One at a time, 10 crystals that contain nickel are calculated with PET-OMat-S in UPET until one has a volume per atom of 14.35 Å³, within 0.20 Å³. The candidates, with their known mean atomic mass:

| candidate | structure | mean atomic mass (u) |
|---|---|---|
| Ni2Ir7 | P-31m | 163 |
| Al3CoNiRh | P4mm | 50 |
| Nb2Ni3Ag | R-3m | 78 |
| Co3NiSb3As5 | Pm | 81 |
| NiGe | P6/mmm | 66 |
| BaNi2As2 | I4/mmm | 81 |
| Al6NiCu2Ru3 | Cmmm | 54 |
| In6Ni4CuAu | Immm | 99 |
| NiPtSi2 | Cc | 77 |
| Ni7RuSi8 | Cm | 46 |

Among crystals that contain nickel, a higher mean atomic mass has mostly gone with a larger volume per atom in earlier results. The search uses this as a guide, within crystals that contain nickel.

The search starts with Al3CoNiRh, whose volume per atom comes out at 12.43 Å³.

Since the value is too low, NiPtSi2 is chosen for its higher mean atomic mass of 77 u. Its result is 13.80 Å³.

The result falls short. Choosing a higher mean atomic mass leads to Co3NiSb3As5 (81 u), which gives 17.78 Å³.

Since the value is too high, Nb2Ni3Ag is chosen for its lower mean atomic mass of 78 u. Its result is 14.25 Å³.

The crystal matches the target of 14.35 Å³, so no further crystals need checking.